The task is to find, among 12 crystals of three elements, a crystal with a formation energy of −0.323 eV/atom, within 0.060 eV/atom. The formation energy is computed for one candidate after another, using PBEsol in VASP. For each candidate, the mean nearest-neighbour distance is known from earlier work. We list them here.

\begin{tabular}{lr}
\hline
candidate & mean nearest-neighbour distance (Å) \\
\hline
Cs3As5O9 (P31m) & 1.9745 \\
VCrO4 (Cmmm) & 1.8959 \\
SrCaGe (Pnma) & 3.0950 \\
Ti7TaSi8 (Pmmm) & 2.6009 \\
NbMoN2 (Cm) & 2.1717 \\
GeBi2Te4 (I-4m2) & 3.0018 \\
Al2CoMo (P4/mmm) & 2.5059 \\
Hg3PbTe4 (Cm) & 2.8298 \\
YRu3Sn2 (P6/mmm) & 2.7348 \\
Ti3C2N (Immm) & 2.1286 \\
TiZnI6 (R-3) & 2.7384 \\
Mg5TeS4 (R-3m) & 2.6450 \\
\hline
\end{tabular}

We can use a trend found in earlier results for crystals of three elements. In these crystals, the formation energy is mostly higher where the mean nearest-neighbour distance is larger. That guides our choice.

1. A first calculation for GeBi2Te4 yields a formation energy of −0.050 eV/atom.
2. We are above the target. We therefore move to a smaller mean nearest-neighbour distance. The candidate Hg3PbTe4 has 2.8298 Å and gives −0.131 eV/atom.
3. A linear estimate from the last two results suggests a mean nearest-neighbour distance of about 2.4221 Å. Among those left, Al2CoMo is nearest, at 2.5059 Å. Its result is −0.341 eV/atom.

This lies within the tolerance. The search therefore stops at this crystal.